# Maximum atomic spin moment across films with (001) faces: progress toward a match

The question for this part of the work was which of 14 films with (001) faces reaches a maximum atomic spin moment of 2.31 μB, within 0.10 μB. We answered it with PW91 calculations in FLEUR MaX-R8.1, one candidate after another. All calculations start from structures that had previously been relaxed with PBEsol.

The table below lists the density of states near the Fermi level of the candidates, taken from calculations carried out earlier.

\begin{tabular}{lrrr}
\hline
candidate & crystal structure & film & DOS within 0.2 eV of the Fermi level (states/eV per atom) \\
\hline
CoWMo(001) & – & 13 Å, Co at the surface & 1.1 \\
Al4FeCo(001) & – & 13 Å, Fe at the surface & 0.7 \\
MnZn2Se3(001) & – & 8 Å, Zn at the surface & 0.4 \\
Ni(001) & fcc & 3.5 Å & 1.6 \\
MnAlGe(001) & P4/nmm & 17.5 Å & 0.5 \\
AlCo2Ru2(001) & – & 7 Å, Co at the surface & 1.6 \\
FeCo(001) & Cmme & 7.9 Å & 1.3 \\
Co2Ni2Cu(001) & – & 12 Å, Co at the surface & 1.1 \\
CoPt(001) & – & 9 Å, Pt at the surface & 1.2 \\
Co2PtSi(001) & – & 9 Å, Si at the surface & 1.1 \\
CoNi2CuPt(001) & – & 12 Å, Pt at the surface & 1.3 \\
MnSe(001) & – & 8 Å, Mn at the surface & 0.4 \\
FeCo2Pt(001) & – & 9 Å, Fe at the surface & 0.9 \\
Co2PtRh(001) & – & 9 Å, Rh at the surface & 1.2 \\
\hline
\end{tabular}

Within films with (001) faces, earlier results show the density of states near the Fermi level and the maximum atomic spin moment moving in opposite directions for the most part, with a higher density of states near the Fermi level mostly meaning a smaller maximum atomic spin moment, and this informed the order of the search. A first calculation, for Co2PtSi(001), yielded a maximum atomic spin moment of 1.19 μB. This is too low, so we turned next to a crystal with a lower density of states near the Fermi level, namely Al4FeCo(001), whose density of states near the Fermi level is 0.7 states/eV per atom. It gave 2.32 μB. The search therefore stopped with this crystal as the one being looked for.